**Finding the biaxial strain in the (001) plane that gives AuPdSn8 (C222) the wanted mean nearest-neighbour distance**

For AuPdSn8 (C222), we look for the biaxial strain in the (001) plane at which the mean nearest-neighbour distance comes to 2.8768 Å, allowing 0.0010 Å either way. We use PBE in CP2K for each calculation. For this question, the runs are limited to -2, -1, 0, +1 and +2 %. Other settings cannot be computed here.

The first run, at 0 %, gives 2.8694 Å. The value so far is too low. Since stretching a crystal usually moves its atoms apart, the next run uses +2 %, and it gives 2.8828 Å. The linear estimate from the last two runs is about +1.1 %. The closest setting we can use is +1 %, which gives 2.8762 Å. That meets the target: at +1 %, the value is 2.8762 Å. We needed three runs to get here.

The runs described so far are gathered in the table below, from first to last.

```json
[
  {"strain (%)": 0, "mean nearest-neighbour distance (Å)": 2.8694},
  {"strain (%)": 2, "mean nearest-neighbour distance (Å)": 2.8828},
  {"strain (%)": 1, "mean nearest-neighbour distance (Å)": 2.8762}
]
```